Which shear strain between [1-100] and [11-20] gives BP (wurtzite) a mean nearest-neighbour distance of 1.9268 Å, to within 0.0010 Å? Runs with rSCAN in GPAW 26.7.0 settle the question. For this task, you pick your runs from 0, +2.25, +4.5 and +6.75 % and from nothing else.

A first calculation at +2.25 % gives 1.9463 Å. That is too high, and one run does not show which way to go, so the second run uses +6.75 %. It gives 1.9266 Å. That meets the target within the tolerance. The search ends here, after two runs. Between the runs, the value would hit exactly 1.9268 Å near +6.70 %.